The aim is to find the biaxial strain in the (001) plane that brings the density of ZrO2 (I4_1/amd) to 4.54 g/cm³ within 0.01 g/cm³. We calculate this with SevenNet-0 in SevenNet. We compute this quantity only at -1, 0, +1 and +2 %.

A first calculation at +2 % gives 4.50 g/cm³.

The value so far is too low. Since stretching a crystal usually lowers its density, the next run uses +1 %, which gives 4.54 g/cm³.

The result meets the tolerance, and no further runs are needed.